For Al2In2Sb2AsP (Pmm2), where does the volume per atom hit 27.60 Å³, to within 0.03 Å³, as we vary the strain along [100] under uniaxial stress? We find out with PET-MAD-S 1.6 in UPET 0.3.1. We're limited here, because the only settings available for a run are -4.5, -3, -1.5 and 0 %.

Our opening run at 0 % yields 27.96 Å³. What we have so far is too high. Physics helps here: stretching a crystal usually gives it more volume. Following that, the next setting is -1.5 %, and it gives 27.77 Å³. Drawing a straight line through the last two points puts the target near -2.8 %, so we go to -3 %, the closest available setting, and get 27.58 Å³. So we have hit the target of 27.60 Å³ within the tolerance, and it took three runs in total.